Calculations with PBEsol in VASP 6.6.1 are used to find at which biaxial strain in the (001) plane the density of ZrHfTiN3 (Imm2) equals 8.951 g/cm³, within 0.020 g/cm³. Calculations are available only at -1.5, -0.75, 0, +0.75 and +1.5 %.

At 0 %, the first calculation gives 9.129 g/cm³. So far the value is too high. It is known that stretching a crystal usually lowers its density, and this points to +1.5 % as the next setting. The calculation there gives 8.952 g/cm³. That is close enough to the target of 8.951 g/cm³, and the search stops here.